### Which of the crystals that contain zinc comes closest to a target elastic constant C44

Among 13 crystals that contain zinc, which one reaches an elastic constant C44 of 41.8 GPa, within 3.0 GPa? Candidates are calculated one by one with PET-OMat-S in UPET. From earlier calculations, the volume per atom of each candidate is already known:

<table>
<tr><th>candidate</th><th>structure</th><th>volume per atom (Å³)</th></tr>
<tr><td>ZnAlPS</td><td>R3m</td><td>20.5</td></tr>
<tr><td>Ba2ZnTeO6</td><td>Fm-3m</td><td>14.1</td></tr>
<tr><td>HgZnTe2</td><td>P6_3mc</td><td>33.1</td></tr>
<tr><td>Na3YZnSe4</td><td>P-43m</td><td>28.5</td></tr>
<tr><td>Zn2CdHgTe4</td><td>P-42m</td><td>32.9</td></tr>
<tr><td>Zn2TeSe</td><td>I-42d</td><td>26.5</td></tr>
<tr><td>Zn3Ni3AuPt</td><td>P-4m2</td><td>13.4</td></tr>
<tr><td>Na2Zn2SeC</td><td>P4mm</td><td>18.3</td></tr>
<tr><td>Li2MnZnO4</td><td>P-6m2</td><td>10.6</td></tr>
<tr><td>Cs2ZnPbBr6</td><td>P4/mmm</td><td>37.8</td></tr>
<tr><td>ZnAl4Pd</td><td>I422</td><td>16.3</td></tr>
<tr><td>Li2ZnSi3</td><td>P3m1</td><td>15.6</td></tr>
<tr><td>ZnPb2SeS2</td><td>P-3m1</td><td>24.1</td></tr>
</table>

For crystals that contain zinc, earlier results suggest that a larger volume per atom usually comes with a lower elastic constant C44, so the choice follows that trend.

I began with Ba2ZnTeO6 and got an elastic constant C44 of 79.0 GPa.

Too high. Moving to a larger volume per atom, the next candidate is Zn2TeSe at 26.5 Å³, giving 32.8 GPa.

Drawing a straight line through the last two points, the target sits near a volume per atom of 24.1 Å³. The closest remaining candidate is ZnPb2SeS2 at 24.1 Å³, which gives 18.2 GPa.

That moved away from the target for ZnPb2SeS2, so the rule based on volume per atom clearly has limits. Since the result is below the target, I picked ZnAl4Pd, with a smaller volume per atom of 16.3 Å³, and got 10.6 GPa.

Here ZnAl4Pd breaks the rule of thumb, moving away from the target, so more than volume per atom matters. With the last result too low, Li2ZnSi3 follows (volume per atom 15.6 Å³, which is smaller), and it gives 43.7 GPa.

With that, the search is over, since this crystal meets the target within tolerance.